Using VASP 6.6.1 with PBE, we searched for the biaxial strain in the (001) plane that brought the strain normal to the plane of Si5GeN8 (Pm) to −1.12 %, within a tolerance of 0.20 %. Only the settings -3, -1.5, +1.5 and +3 % were available for the calculations.

A first calculation was performed at −3 % and yielded 2.14 %.

The next step followed from the fact that a crystal that is stretched in a plane usually gets thinner across it. Given that the value so far was too high, +1.5 % was evaluated and produced −1.08 %.

This value fell within the tolerance, so the search was concluded after two runs.